Using GPAW 26.7.0 with r2SCAN, we search for the biaxial strain in its plane at which the band gap of Ga5InTe5Se (single layer) equals 1.578 eV within 0.007 eV. The geometries come from an earlier relaxation with PBE. Calculations are possible at 0, +0.75, +1.5 and +2.25 %, but not at any setting in between.

The first calculation is made at 0 % and gives 1.621 eV. At the extreme setting the value is too high. With no setting further out to try, the search has to continue on the opposite side, and +1.5 % is the next candidate. Its result is 1.536 eV. A linear estimate from the last two runs puts the target at about +0.76 %. The nearest setting we can use is +0.75 %, giving 1.580 eV. As this falls within the tolerance, we stop the search, having made three runs in total.